The question for Sc2SeO2 (I4/mmm) is which pressure gives a band gap of 1.28 eV within 0.01 eV. Runs with PBEsol in FLEUR settle it. The available runs cover 0, 5, 10 and 15 GPa and no other settings.

We start at 0 GPa and obtain 1.15 eV. Run one was made at the edge of the available settings. Its value was too low, which leaves settings on one side only. Setting 10 GPa comes next and gives 1.24 eV. A straight line through the last two runs reaches the target at about 14.4 GPa. The nearest available setting is 15 GPa, which gives 1.28 eV. The result is close enough to 1.28 eV, and no further runs are needed.